### Selecting among crystals with the rock-salt structure by minimum direct gap

This section identifies which of 12 crystals with the rock-salt structure reaches a minimum direct gap of 10.5 eV to within 0.2 eV. Each candidate is calculated in turn with HSEsol in VASP. All structures used here were relaxed beforehand with PBEsol. Below, each candidate is listed with its known mean atomic mass.

\begin{tabular}{lr}
\hline
candidate & mean atomic mass (u) \\
\hline
AlN & 20.5 \\
PbSe & 143.1 \\
ZnO & 40.7 \\
BaTe & 132.5 \\
MgS & 28.2 \\
TlCl & 119.9 \\
CsCl & 84.2 \\
RbF & 52.2 \\
KCl & 37.3 \\
BeO & 12.5 \\
NaH & 12.0 \\
SrTe & 107.6 \\
\hline
\end{tabular}

Earlier results for crystals with the rock-salt structure link a higher mean atomic mass to a smaller minimum direct gap in most cases, and the candidates are chosen accordingly.

1. As the first candidate, ZnO has a minimum direct gap of 3.8 eV.
2. This is below the target, so a crystal with a lower mean atomic mass is next: BeO, with 12.5 u. It gives 10.6 eV.

The search is thus complete after two runs, with this crystal as the result.